## Screening crystals that contain tellurium by mean nearest-neighbour distance

There are 11 crystals that contain tellurium to choose from. We want one with a mean nearest-neighbour distance of 3.03 Å, give or take 0.03 Å. We calculate one candidate at a time with revTPSS in VASP.

We already know the mean atomic mass for all candidates. The table shows these values.

```
candidate     structure  mean atomic mass (u)
Pd2TeSe2S          P2_1                  88.4
WTeO6              P4mm                  50.9
LiAgB2Te4           I-4                  80.9
Pb6Te2Se3S           Cm                 147.3
MgCdTe2            P3m1                  98.0
Sn2TeS           P4/mmm                  99.3
ZnTe        zinc blende                  96.5
Hg2TeSe           P-4m2                 151.9
Zn3TeSeS           Imm2                  72.5
ZrTe        zinc blende                 109.4
HgPb4Te4Se          R3m                 161.9
```

The choice was guided by earlier results for crystals that contain tellurium. In that group, those with a higher mean atomic mass mostly have a larger mean nearest-neighbour distance. The search begins with MgCdTe2. Its mean nearest-neighbour distance is 2.82 Å. This is too low. So we pick a crystal with a higher mean atomic mass: ZrTe, with 109.4 u. It gives 2.80 Å. With ZrTe, we got further from the target. This does not fit the rule of thumb. The mean atomic mass is only part of the story. The search continues. Since the result is too low, we look for a higher mean atomic mass. Pb6Te2Se3S has 147.3 u. Its result is 3.00 Å. It meets the target within the tolerance. The search needed three runs to find this crystal.